**A search over the biaxial strain in the (001) plane for a chosen volume per atom of BaSrRu2O6 (Fm-3m)**

For BaSrRu2O6 (Fm-3m), the goal is a volume per atom of 12.475 Å³ within 0.020 Å³, and PBE calculations in Quantum ESPRESSO 7.5 are used to find the biaxial strain in the (001) plane that achieves it. Only the settings -4.5, -3, -1.5 and 0 % were available for the calculations, and any answer must be drawn from them.

We begin at 0 %, which yields 12.857 Å³. The value so far was too high. Because stretching a crystal usually gives it more volume, the next run used -1.5 %, which gave 12.613 Å³.

A linear estimate from the last two runs points to about -2.3 %, so we run at -3 %, the closest available setting, and obtain 12.467 Å³. This lies within the tolerance, so the search ends here.

For reference, the runs discussed so far are gathered below in the sequence in which they were performed.

| strain (%) | volume per atom (Å³) |
|---|---|
| 0 | 12.857 |
| -1.5 | 12.613 |
| -3 | 12.467 |